We seek, among 10 crystals that contain magnesium, a crystal whose minimum direct gap equals 1.31 eV to within 0.07 eV. Each candidate is computed in turn with optB88-vdW in SIESTA 5.4.2. All structures had previously been relaxed at the PBE level.

The mean atomic mass of each candidate is already known and listed below.

| candidate | structure | mean atomic mass (u) |
|---|---|---|
| MgNb2O6 | P-42_1m | 34.0 |
| MgCdTe2 | P3m1 | 98.0 |
| MgSiN2 | Pna2_1 | 20.1 |
| MgHgW2O8 | P2 | 60.0 |
| MgCdW2O8 | P2 | 52.7 |
| MgCdS2 | P3m1 | 50.2 |
| Mg6Te5Se | P3m1 | 71.9 |
| MgHg3SeS3 | Pm | 100.2 |
| MgZnW2O8 | P2 | 48.8 |
| MgCdC2S6 | R-3 | 35.3 |

Among crystals that contain magnesium, a higher mean atomic mass has mostly gone with a smaller minimum direct gap in earlier results. The choice of candidates follows this trend. We begin with Mg6Te5Se, obtaining 2.12 eV. Next is MgCdTe2, whose mean atomic mass of 98.0 u is higher. Its result is 1.29 eV. This identifies the crystal sought, which concludes the search.